Here we search 9 crystals of three elements for one with a maximum atomic spin moment of 7.0 μB, with a tolerance of 0.1 μB. Each step is a PBE+U calculation in VASP for a single candidate. From earlier calculations, we already know the volume per atom of each candidate. They are listed here.

```
candidate           volume per atom (Å³)
KMnF3 (Imma)                        15.3
Na3FeO3 (P2_1/c)                    14.1
Gd2In17Ru4 (I-42m)                  24.4
MnBi2O6 (P4_2/mnm)                  13.7
Gd2Zr3Ge3 (Amm2)                    22.1
Mn2Ir2O7 (Fd-3m)                    11.5
Na4V5O12 (P-3)                      11.3
EuGa2In (I4_1/amd)                  25.0
EuAl4Ni (P2_1/m)                    18.2
```

Earlier results tell us something helpful about crystals of three elements: those with a larger volume per atom mostly have a larger maximum atomic spin moment. We let this guide the search.

The first candidate is Mn2Ir2O7, and its maximum atomic spin moment comes out as 4.5 μB. We are below the target, so we go to KMnF3, whose volume per atom of 15.3 Å³ is larger. This gives 4.7 μB. The result is below the target. Following the rule of thumb, we move to a larger volume per atom and choose Gd2In17Ru4 (24.4 Å³), which gives 7.0 μB. This lies within the tolerance, so the search ends with this crystal.